## The strain along [0001] under uniaxial stress at which Si4Ge (R3m) reaches a chosen volume per atom

For Si4Ge (R3m), the volume per atom is to be brought to 20.719 Å³, within 0.030 Å³, by choosing the strain along [0001] under uniaxial stress. Calculations with PBE in VASP 6.6.1 at different settings settle the question. Here the available settings are -2, -1, 0, +1 and +2 %, and results exist for no others.

A first calculation at 0 % yields 21.002 Å³. As the value we have is too high, we use the fact that stretching a crystal usually gives it more volume to decide where to go next. This points to -1 %, for which the calculation gives 20.860 Å³. The linear estimate from the last two runs is about -2.0 %, so the next run is at the nearest available setting, -2 %. It gives 20.722 Å³. That is close enough to the target, and the search is complete after three runs.